### Finding the strain along [001] under uniaxial stress that gives ScGa2In3N6 (C2/m) a target minimum direct gap

We determine, through calculations with r2SCAN in VASP, the strain along [001] under uniaxial stress at which the minimum direct gap of ScGa2In3N6 (C2/m) equals 1.96 eV within 0.01 eV. Only the settings 0, +1, +2 and +3 % were available for the calculations, and any answer must be drawn from them.

The first run, at +1 %, gives 1.89 eV. The value is too low. Because one run cannot indicate the direction, a second one at +3 % is needed, and it gives 1.68 eV. From the last two runs, a linear estimate puts the target at roughly +0.3 %. At 0 %, the closest setting available, the result is 1.96 eV. The value is therefore acceptable, and the search concludes after three runs in total.